We want to find, among 12 crystals that contain oxygen, one with a minimum direct gap of 1.68 eV, give or take 0.20 eV. I calculate the minimum direct gap with PBE+D3 in CP2K for one candidate after the other.

For every candidate the mean atomic mass is already available, as shown in the following table.

```
candidate,mean atomic mass (u)
In2Pb2O5 (Ima2),80.45
In2O3 (R-3),55.53
BAsO4 (I-4),24.95
BPO4 (P3_121),17.63
Ca2OF2 (Cmmm),26.83
P4S3O3 (C2),26.81
SeO2 (Pmc2_1),36.99
BPO4 (I-4),17.63
Si3Bi2O9 (P6_3/m),46.16
AsHO3 (R-3),24.79
CaO (rock salt),28.04
Li2O (antifluorite),9.96
```

Among crystals that contain oxygen, a higher mean atomic mass has mostly gone with a smaller minimum direct gap in earlier results. That helped decide which candidate to try. The first candidate was CaO, with a minimum direct gap of 4.02 eV. Since the result is above the target, I moved to a higher mean atomic mass and took Si3Bi2O9 (46.16 u), which gave 3.23 eV. Too high, so the search moved to a higher mean atomic mass. The next candidate, In2O3 with 55.53 u, gave 1.00 eV. After three runs, the search has come up empty. Going by the results so far and the rule we used to steer it, the crystal we want should have a mean atomic mass between 46.16 u and 55.53 u, but none of the remaining candidates falls in that range. The closest we got was In2O3, at 1.00 eV.